What pressure brings the lattice parameter c of WMoS2O2 (P-6m2) to 10.667 Å? We accept anything within 0.030 Å and find it with PBE+D3(BJ) calculations in the unnamed code. The list of possible settings is short: 0, 2, 4 and 6 GPa. Nothing outside that list can be run.

The first run is at 0 GPa, and it gives 11.246 Å.

The result is too high. It helps to recall that pressure usually shortens the lattice parameters. Following that, we try 4 GPa, which gives 10.791 Å.

A straight line through the two most recent points crosses the target at about 5.1 GPa. Running at the nearest setting, 6 GPa, gives 10.652 Å.

That falls within the tolerance, so we are done.

Every run mentioned so far appears in the table below, earliest first.

| pressure (GPa) | c (Å) |
|---|---|
| 0 | 11.246 |
| 4 | 10.791 |
| 6 | 10.652 |